### Searching crystals that contain zinc for a crystal of given band gap

The task is to find which of 14 crystals that contain zinc reaches a band gap of 3.41 eV ±0.10 eV. Candidates are run one by one with HSE06 in the unnamed code. All structures had been relaxed with r2SCAN before these runs. Candidates and their known mean atomic mass:

```
candidate     structure  mean atomic mass (u)
Zn3HgS4            P3m1                    66
ZnBe6Ni            R-3m                    22
ZnSnAs2           I-42d                    83
Zn2Si2SbAs3          C2                    67
ScZnGaO4            R3m                    35
Zn2Si2Sb3As          C2                    78
ZnAu               Pmma                   131
ZnSe          rock salt                    72
ZnS              P6_3mc                    49
ZnSiSbAs     I2_12_12_1                    73
ZnSnP2            I-42d                    62
ZnSnSb2           I-42d                   107
ZnSiSb2           I-42d                    84
ZnS                 R3m                    49
```

For crystals that contain zinc, previous calculations show mean atomic mass and band gap mostly moving in opposite directions: a higher mean atomic mass, a smaller band gap. The choice follows from that. First up: ZnSiSb2, giving 1.16 eV. Fell short. Next, ScZnGaO4, whose mean atomic mass is lower at 35 u, gives 4.21 eV. Above the target. A higher mean atomic mass is tried with ZnS (P6_3mc) (49 u), which gives 3.42 eV. So this one matches 3.41 eV, and the search ends here.